### AlInCu2O4 (P-3m1): biaxial strain in the (10-10) plane required for a given strain normal to the plane

We seek the biaxial strain in the (10-10) plane that brings the strain normal to the plane of AlInCu2O4 (P-3m1) to -1.010 %, within 0.200 %, using PET-OMAD-S+D3(BJ) calculations in UPET 0.3.1. Only the settings -2, -1, +1 and +2 % are available for calculation.

Run 1 (-2 %): 2.219 %. It is known that a crystal that is stretched in a plane usually gets thinner across it. With the value too high, the search moves to +1 %, which gives -0.973 %. The target is -1.010 %, and this result is within the tolerance. Total: two runs.